**Finding a crystal with a given minimum direct gap among crystals of two elements**

The question is which of 12 crystals of two elements has a minimum direct gap of 3.5 eV, within 0.2 eV. It is answered by calculating the minimum direct gap of the candidates one by one, with PW91 in GPAW 26.7.0. A different method, PBE, had been used to relax the crystal structures before these calculations were made. For all candidates, the mean atomic mass is known in advance. It is given in the table below.

| candidate | mean atomic mass (u) |
|---|---|
| Ag2S (Pn-3m) | 83 |
| HfC (P6_3mc) | 95 |
| HfO2 (rutile) | 70 |
| Lu2O3 (Ia-3) | 80 |
| Ge3N4 (I-43d) | 39 |
| CdTe (wurtzite) | 120 |
| SrF2 (fluorite) | 42 |
| CdS (zinc blende) | 72 |
| Li2O (antifluorite) | 10 |
| WSe3 (P4/ncc) | 105 |
| AlAs (zinc blende) | 51 |
| B6As (R-3m) | 20 |

In earlier results for crystals of two elements, crystals with a higher mean atomic mass mostly showed a smaller minimum direct gap. Candidates are therefore picked with this trend in mind. The first candidate is HfO2, for which a minimum direct gap of 3.9 eV is obtained. The result lies above the target. For this reason Lu2O3 is taken next, as its mean atomic mass is higher (80 u). A value of 3.5 eV is obtained. The crystal that was sought has thus been found.